## Selection of crystals that contain chlorine by longitudinal speed of sound

The search seeks, among 15 crystals that contain chlorine, one with a longitudinal speed of sound of 5.0 km/s to within 0.1 km/s, calculating each candidate in turn with LDA in VASP 6.6.1. Each candidate's mean atomic mass, known in advance, is given below.

```
candidate           mean atomic mass (u)
Ba4I5Cl3 (Pm)                     107.51
BaCaCl2F2 (P4mm)                   47.72
CsPbBr2Cl (P4/mmm)                107.07
CsK2Cl3 (C2/m)                     52.91
CsBa2PCl2 (P-6m2)                  84.91
Ba2NCl (R-3m)                      81.03
CaClF (P4/nmm)                     31.51
Cs3KCl4 (Im-3m)                    72.45
SrCl2 (fluorite)                   52.84
Sr2NCl (R-3m)                      56.17
SrClF (P4/nmm)                     47.36
AgCl (rock salt)                   71.66
CsCl (CsCl type)                   84.18
CsK3Cl4 (Im-3m)                    49.00
Cs2TeCl6 (Fm-3m)                   67.35
```

In earlier results for crystals that contain chlorine, those with a higher mean atomic mass mostly showed a lower longitudinal speed of sound. Candidates are chosen with this in mind.

CsCl is taken first and gives 3.1 km/s.

Too low, so the search turns to a lower mean atomic mass, choosing CaClF (31.51 u), which gives 6.0 km/s.

From the last two results, a linear estimate gives a mean atomic mass of about 49.67 u. The closest candidate left is CsK3Cl4 (49.00 u), which gives 3.9 km/s.

The last two results, joined by a straight line, point to a mean atomic mass near 39.84 u. Among those left, SrClF at 47.36 u is closest, and it gives 5.0 km/s.

This crystal is therefore the one sought, and the search ends.